The aim of this numerical experiment is to find, among 10 crystals of space group Cmmm that contain oxygen, one whose band gap is 2.37 eV within 0.04 eV. The band gap is calculated with PBEsol+U in SIESTA, one candidate at a time.

The following table lists the mean atomic mass of each candidate, which is already known.

| candidate | mean atomic mass (u) |
|---|---|
| HfSiO4 | 45 |
| GeSnO4 | 43 |
| Ba2SrTi3O9 | 43 |
| Ba2SrHf3O9 | 69 |
| Ba3Ti2SnO9 | 51 |
| Ba2SrHf2TiO9 | 61 |
| ZrTi2Pb3O9 | 64 |
| SiGeO4 | 27 |
| Ba2SrHfTi2O9 | 52 |
| Ti2SnPb3O9 | 65 |

Since earlier results for crystals of space group Cmmm that contain oxygen show a larger band gap mostly accompanying a higher mean atomic mass, this relation serves as a guide in the search.

1. We begin with HfSiO4, and the calculation gives 1.69 eV.
2. Because the last result is too low, we move to Ba2SrHfTi2O9, whose mean atomic mass of 52 u is higher. The calculation yields 2.38 eV.

The crystal therefore matches the target within the tolerance and is the one the search was looking for.